## Finding the strain along [100] under uniaxial stress at which MgCd3Se4 (Amm2) reaches a set uniaxial stress

Target: a uniaxial stress of -0.718 GPa for MgCd3Se4 (Amm2), with a tolerance of 0.100 GPa. The setting to vary is the strain along [100] under uniaxial stress, and the calculations use r2SCAN in VASP 6.6.1. We can only run the calculations at -3, -1.5, +1.5 and +3 %.

The first run, at -3 %, gives -1.421 GPa. So far the result is too low. We know that more stretching needs more tensile stress, so the next run uses -1.5 %. It gives -0.691 GPa.

This is within the tolerance, so the search ends here. Interpolated between the results, the setting for exactly -0.718 GPa is about -1.56 %.